**A worked search through crystals that contain boron for a given minimum direct gap**

Among 11 crystals that contain boron, the one with a minimum direct gap of 1.89 eV is to be found, to within 0.10 eV. The candidates are calculated one at a time in Quantum ESPRESSO with PBEsol. From earlier calculations, the volume per atom is already available for every candidate. These values are shown below.

```
candidate         volume per atom (Å³)
AlInBAs3 (Imm2)                  21.10
GaInB2N4 (Cm)                     9.27
Al3BN4 (P-43m)                    9.23
Sc3BN4 (Pm)                      11.94
GaCu2BTe4 (I-4)                  23.98
Al3GaB2N6 (P31m)                  8.93
GaBN2 (R3m)                       8.57
AlBPN (Pmc2_1)                   11.52
GaIn4BN6 (Cm)                    12.57
Ga2BP3 (P3m1)                    17.16
Al2BAs3 (I-4m2)                  19.63
```

Earlier results for crystals that contain boron show that those with a larger volume per atom mostly have a smaller minimum direct gap. This is used to guide the choice of the next candidate.

1. A value of 3.25 eV is obtained for Al3BN4, the first candidate.
2. The result lies above the target. For this reason Ga2BP3 is taken next, as its volume per atom is larger (17.16 Å³). A value of 0.87 eV is obtained.
3. If a straight line is drawn through the last two results, the target is expected at a volume per atom of about 13.76 Å³. The closest candidate left is GaIn4BN6 (12.57 Å³), for which 0.60 eV is obtained.
4. With GaIn4BN6, the search has moved away from the target, contrary to the rule of thumb. Volume per atom is thus only a rough guide, and further candidates are tried. A smaller volume per atom should bring the value up, so GaInB2N4 is chosen, with 9.27 Å³. Its result is 1.91 eV.

With this crystal the target is reached, so no further candidates need to be calculated.